**Search over biaxial strain in the (11-20) plane for the target in-plane stress of Ga7Sb3P4 (R3m)**

For Ga7Sb3P4 (R3m), the biaxial strain in the (11-20) plane is varied until the in-plane stress equals 2.11 GPa within 0.20 GPa. Each run is an r2SCAN calculation in VASP 6.6.1. The accessible settings are limited to -1.5, -0.75, +0.75 and +1.5 %.

The first run, at -0.75 %, gives -1.09 GPa. Status: too low. Because more stretching needs more tensile stress, the search moves to +1.5 %, which yields 2.15 GPa.

The result meets the target of 2.11 GPa within tolerance. The search ends after two runs. By interpolation between the runs, exactly 2.11 GPa corresponds to about +1.472 %.